### Shear strain between [010] and [001] as a control on the band gap of Al4SbP3 (Cm)

Calculations with WC in SIESTA are used to determine the shear strain between [010] and [001] at which Al4SbP3 (Cm) has a band gap of 0.619 eV, to within 0.006 eV. Calculations are available only at the following settings: 0, +1.2, +2.4 and +3.6 %.

The first run, at +1.2 %, gives 0.602 eV.

Being below the target, this result calls for a second run to fix the direction. At 0 %, the value is 0.621 eV.

This meets the target: at 0 %, the value is 0.621 eV, close enough to 0.619 eV. The search took two runs.

To reach exactly 0.619 eV, an interpolation between the runs suggests a setting of about +0.13 %.